# Strain along [010] under uniaxial stress as a handle on the volume per atom of AlIn3Sb3As (Pm)

At which strain along [010] under uniaxial stress does the volume per atom of AlIn3Sb3As (Pm) reach 33.35 Å³, to within 0.03 Å³? We answer this with PBE calculations in VASP 6.6.1. Runs are possible only at the following settings: 0, +1.2, +2.4 and +3.6 %.

The search begins with a run at +1.2 %, which gives 33.14 Å³. The value so far is too low. Since stretching a crystal usually gives it more volume, the next run uses +2.4 %, which gives 33.28 Å³.

The step helped but did not go far enough. At +3.6 %, further along, the result is 33.45 Å³. The search stops without a setting that hits 33.35 Å³ within the tolerance. The results for the neighbouring settings +2.4 % and +3.6 % bracket the target, and +2.4 % is the closer of the two, at 33.28 Å³. A linear estimate places the target at roughly +2.9 %.